## Crystals that contain lithium screened by density of states near the Fermi level

Which of 13 crystals that contain lithium has a density of states near the Fermi level of 0.42 states/eV per atom, within 0.01 states/eV per atom? We calculate the density of states near the Fermi level with PW91 in GPAW, one candidate at a time.

Earlier calculations provide the mean nearest-neighbour distance of all candidates, listed here.

```json
[
  {"candidate": "LiMg", "structure": "P4/mmm", "mean nearest-neighbour distance (Å)": 2.980},
  {"candidate": "Li3In", "structure": "I4/mmm", "mean nearest-neighbour distance (Å)": 2.941},
  {"candidate": "LiAu", "structure": "CsCl type", "mean nearest-neighbour distance (Å)": 2.717},
  {"candidate": "LiTlGe", "structure": "P6_3mc", "mean nearest-neighbour distance (Å)": 2.811},
  {"candidate": "LiZn2Ni", "structure": "Heusler", "mean nearest-neighbour distance (Å)": 2.545},
  {"candidate": "Li3Pb", "structure": "Fm-3m", "mean nearest-neighbour distance (Å)": 2.901},
  {"candidate": "Li2Be2TeC", "structure": "P4mm", "mean nearest-neighbour distance (Å)": 2.145},
  {"candidate": "Li3Ga", "structure": "Fm-3m", "mean nearest-neighbour distance (Å)": 2.763},
  {"candidate": "LiInO", "structure": "P4/mmm", "mean nearest-neighbour distance (Å)": 2.184},
  {"candidate": "Li2AuSn", "structure": "F-43m", "mean nearest-neighbour distance (Å)": 2.834},
  {"candidate": "LiAl3", "structure": "Cu3Au type", "mean nearest-neighbour distance (Å)": 2.854},
  {"candidate": "LiAs", "structure": "P4/mmm", "mean nearest-neighbour distance (Å)": 2.848},
  {"candidate": "Li3Pd", "structure": "I4/mmm", "mean nearest-neighbour distance (Å)": 2.705}
]
```

For crystals that contain lithium, earlier results suggest that the density of states near the Fermi level is mostly higher where the mean nearest-neighbour distance is larger. We use this as a guide.

The search begins with Li2AuSn, for which the density of states near the Fermi level is 0.26 states/eV per atom.

This is too low, so we move to a crystal with a larger mean nearest-neighbour distance: LiMg, with 2.980 Å. It gives 0.41 states/eV per atom.

This matches the target of 0.42 states/eV per atom within the tolerance, so this crystal is the one we were looking for, found after two runs.